This entry searches 13 films with (0001) faces for one with a maximum atomic spin moment of 1.765 μB, within 0.070 μB. Each candidate is calculated in turn with PBE in FLEUR. Before these calculations, all structures had been relaxed with PBEsol.

For each candidate, the density of states near the Fermi level is known from earlier calculations:

| candidate | crystal structure | film | DOS within 0.2 eV of the Fermi level (states/eV per atom) |
|---|---|---|---|
| Mn3Sn(0001) | P6_3/mmc | 8.5 Å | 1.06 |
| Zr3Ti2(0001) | – | 13 Å, Ti at the surface | 1.32 |
| Co2Cu5(0001) | – | 14 Å, Co at the surface | 0.73 |
| FeCoPd(0001) | – | 12 Å, Pd at the surface | 0.85 |
| FeCo2(0001) | P-3m1 | 12.1 Å | 1.27 |
| Co(0001) | P6_3/mmc | 9.9 Å | 1.04 |
| FeCoPt(0001) | – | 12 Å, Pt at the surface | 0.76 |
| NiPtRh(0001) | – | 13 Å, Rh at the surface | 1.30 |
| Co2Rh3(0001) | – | 11 Å, Co at the surface | 1.62 |
| GaFe3(0001) | P6_3/mmc | 8.2 Å | 0.82 |
| NiPtIr(0001) | – | 13 Å, Ir at the surface | 1.48 |
| GaCo3(0001) | P6_3/mmc | 8.1 Å | 1.20 |
| FeCoIr(0001) | – | 12 Å, Ir at the surface | 1.30 |

Earlier results for films with (0001) faces show that those with a higher density of states near the Fermi level mostly have a smaller maximum atomic spin moment, which helps guide the choice.

The first crystal calculated is NiPtRh(0001). Its maximum atomic spin moment is 0.976 μB.

The value falls short, so the search turns to Co(0001), whose density of states near the Fermi level is lower at 1.04 states/eV per atom. Its result is 1.804 μB.

This crystal is within the tolerance, and the search is complete.